This search determines which of 9 crystals of space group P4mm reaches a Fermi velocity of 4.584 ×10⁵ m/s within 0.300 ×10⁵ m/s. The Fermi velocity is obtained with PBE+D3(BJ) in GPAW, for one candidate per run.

The mean atomic mass of each candidate is already known and is listed below.

| candidate | mean atomic mass (u) |
|---|---|
| AuSbSe2 | 119.2 |
| Fe2AsCl | 55.5 |
| Cu2TeS | 71.7 |
| Fe2AsI | 78.4 |
| AuSbS2 | 95.7 |
| Ni2TeSe | 81.0 |
| Fe2PBr | 55.6 |
| Ga2BiSb | 117.5 |
| MgCuO2 | 30.0 |

Among crystals of space group P4mm, a higher mean atomic mass has mostly gone with a higher Fermi velocity in earlier results. The next candidate is chosen on this basis.

Starting with AuSbSe2, the calculation yields a Fermi velocity of 9.544 ×10⁵ m/s.

Above target. Selecting a lower mean atomic mass: Cu2TeS, mean atomic mass 71.7 u, result 4.578 ×10⁵ m/s.

This crystal is the one sought, and the search ends.